The mean nearest-neighbour distance of AlF3 (ReO3 type) is to reach 1.7914 Å, within 0.0020 Å, by choice of the biaxial strain in the (001) plane. Runs use LDA in Quantum ESPRESSO. The settings open to calculation are -2, -1, 0, +1 and +2 %, and no others.

The search starts at 0 %, with a result of 1.7859 Å. The current value is too low. It is known that stretching a crystal usually moves its atoms apart. The next setting is therefore +2 %, giving 1.7995 Å. The last two runs, joined by a straight line, put the target at about +0.8 %. The run at +1 %, nearest available, gives 1.7927 Å. This meets the target within the tolerance. The search ends after three runs.